Among 10 crystals that contain lithium, the aim was to find one with a band gap of 3.53 eV, within 0.10 eV. Each candidate was calculated separately with PBEsol in Quantum ESPRESSO 7.5. The following table gives the formation energy of the candidates, which had been calculated earlier.

```json
[
  {"candidate": "Li2CdPb", "structure": "Heusler", "formation energy (eV/atom)": -0.291},
  {"candidate": "NaLiHgTe2", "structure": "P-4m2", "formation energy (eV/atom)": -0.502},
  {"candidate": "Li5Br4F", "structure": "I4/mmm", "formation energy (eV/atom)": -1.777},
  {"candidate": "BaLi2MgAsPO8", "structure": "P3", "formation energy (eV/atom)": -2.397},
  {"candidate": "Li7VO6", "structure": "R3", "formation energy (eV/atom)": -2.079},
  {"candidate": "LiSbO3", "structure": "R-3", "formation energy (eV/atom)": -1.713},
  {"candidate": "Li8TiO6", "structure": "R-3", "formation energy (eV/atom)": -2.208},
  {"candidate": "Li2InPd", "structure": "F-43m", "formation energy (eV/atom)": -0.495},
  {"candidate": "LiAgBi2O6", "structure": "R32", "formation energy (eV/atom)": -0.873},
  {"candidate": "LiAuSe", "structure": "P6_3/mmc", "formation energy (eV/atom)": -0.481}
]
```

The choice was guided by earlier results for crystals that contain lithium, in which a higher formation energy was mostly found together with a smaller band gap.

First, LiAuSe was calculated, giving a band gap of 0.00 eV. Since the result was below the target, I moved to a lower formation energy and took Li8TiO6 (−2.208 eV/atom). This gave 3.46 eV. This crystal was therefore the one sought, found after two runs.